## Which of the crystals that contain tungsten has the band gap I am after

Question for this entry: which of the 9 crystals that contain tungsten reaches a band gap of 3.2 eV (within 0.1 eV)? Each candidate gets its own GLLB-SC calculation in GPAW 26.7.0. Before these runs, the structures were relaxed with r2SCAN+rVV10. Known beforehand for all candidates: the mean atomic mass, as follows.

| candidate | mean atomic mass (u) |
|---|---|
| WSe2 (P6_3/mmc) | 113.93 |
| W4TeS7 (R3m) | 90.62 |
| WCl6 (Im-3m) | 56.65 |
| W2TeSe3 (P3m1) | 122.03 |
| WMoTeSe3 (Cm) | 107.38 |
| WTe2 (P6_3/mmc) | 146.35 |
| W2Mo2Se7S (P3m1) | 95.37 |
| WMo3Se8 (Pmm2) | 91.95 |
| W2Te2SeS (P3m1) | 122.32 |

Earlier results for crystals that contain tungsten show that those with a higher mean atomic mass mostly have a smaller band gap. I use this to choose the next candidate.

The first candidate is WSe2, and its band gap comes out as 1.6 eV.

To bring the value up I chose W4TeS7, whose mean atomic mass of 90.62 u is lower. Its result is 1.6 eV.

That is too low, so next is a crystal with a lower mean atomic mass: WCl6, at 56.65 u. It gives 3.2 eV.

This is within tolerance, so the search ends here after three runs.